### Finding the share of Se replaced by Te at which PbSe (single layer) reaches a given lattice parameter a

We searched for the share of Se replaced by Te that brings the lattice parameter a of PbSe (single layer) to 4.41 Å within 0.01 Å, using PBE in GPAW 26.7.0. Runs are available only at 0, 25, 50, 75 and 100 %.

At 75 %, the starting value is 4.62 Å.
The value is too high. With only one point, the direction is unclear, so we try 100 %, which gives 4.64 Å.
Since the last step led away from the target, a run at 25 % on the opposite side follows, yielding 4.48 Å.
Continuing in the same direction to 0 % gives 4.41 Å, since the last step was not enough.
That matches 4.41 Å within tolerance, so the search stops here, after four runs.